### Screening of crystals that contain germanium for a chosen minimum direct gap

I searched 11 crystals that contain germanium for a minimum direct gap of 2.07 eV within 0.10 eV. The minimum direct gap of each candidate was computed individually with revTPSS in VASP 6.6.1.

I list below the volume per atom of the candidates, as known from earlier calculations.

| candidate | structure | volume per atom (Å³) |
|---|---|---|
| GeSnTeS | R3m | 25.7 |
| SiGeSn2O8 | Imm2 | 10.6 |
| Si4Ge3Sn | Pmm2 | 22.9 |
| GeSnO4 | I4_1/a | 10.5 |
| Ca2Ge | antifluorite | 29.9 |
| GePbTeS | R3m | 26.6 |
| Mg4Si2GeSnN8 | P1 | 11.9 |
| SiGe | Cm | 21.5 |
| Si2GeC3 | P3m1 | 10.8 |
| Sc2HfGeO7 | Cm | 13.8 |
| ZrGe2SnO6 | R3m | 14.0 |

The choice was guided by earlier results for crystals that contain germanium, in which a larger volume per atom mostly came with a smaller minimum direct gap.

I began with Mg4Si2GeSnN8, which gave 2.86 eV. This is too high, so I turned to a crystal with a larger volume per atom: ZrGe2SnO6, whose volume per atom is 14.0 Å³. It gave 2.76 eV. I estimated the required volume per atom at about 28.5 Å³ with a straight line through the last two points. Ca2Ge, at 29.9 Å³, was the closest match left and gave 0.49 eV. This is too low, so I turned to a crystal with a smaller volume per atom: SiGe, whose volume per atom is 21.5 Å³. It gave 0.77 eV. The search produced no crystal with the desired property. The closest value, 2.76 eV, was obtained for ZrGe2SnO6. According to the computed results and the selection rule, a suitable crystal should have a volume per atom between 14.0 Å³ and 21.5 Å³, but none of the candidates still untried has a volume per atom in that range.